To find which of 14 crystals of space group C222 reaches a volume per atom of 14.113 Å³ within 0.600 Å³, the candidates are calculated in turn with PBE in GPAW.

Each candidate's mean atomic mass is already known. The table below lists these values.

| candidate | mean atomic mass (u) |
|---|---|
| RbKMg4As2S2 | 43.58 |
| Ta2NbAl6 | 68.52 |
| ZrTa2Si6 | 69.07 |
| InAuSn8 | 126.15 |
| Ti2MoSi6 | 40.02 |
| CuAuSn8 | 121.02 |
| AuHgGe8 | 97.86 |
| V2H | 34.30 |
| HfTiNb2Ge8 | 82.77 |
| HfTi2VSi8 | 45.82 |
| ZrHfTi2O8 | 41.12 |
| AlGa5As6 | 68.76 |
| NbSi4Ge6Sn | 63.31 |
| AuPdSn8 | 125.31 |

In earlier results for crystals of space group C222, the volume per atom mostly rises with the mean atomic mass, so that a higher mean atomic mass goes with a larger volume per atom. The candidates are chosen accordingly. The search begins with HfTiNb2Ge8, which gives 16.724 Å³. Since the value is too high, a candidate with a lower mean atomic mass is chosen next. This is ZrTa2Si6, whose mean atomic mass is 69.07 u, and its result is 15.283 Å³. The last two results, joined by a straight line, meet the target at a mean atomic mass of about 57.95 u. Of the remaining crystals, NbSi4Ge6Sn (63.31 u) is closest. It gives 23.829 Å³. With NbSi4Ge6Sn, the result moved away from the target instead of toward it. The mean atomic mass is a useful guide but not a complete one, and the search continues. To bring the value down, the next candidate should have a lower mean atomic mass. The choice is V2H, at 34.30 u, which gives 9.912 Å³. By a straight line through the two latest results, the target lies near a mean atomic mass of 43.06 u. So next is RbKMg4As2S2, at 43.58 u: 30.512 Å³. From the last two points, a straight line predicts a mean atomic mass of roughly 36.19 u. The nearest remaining crystal is Ti2MoSi6, with 40.02 u. It yields 13.964 Å³. The search is complete after six runs, because this crystal matches the target within the tolerance.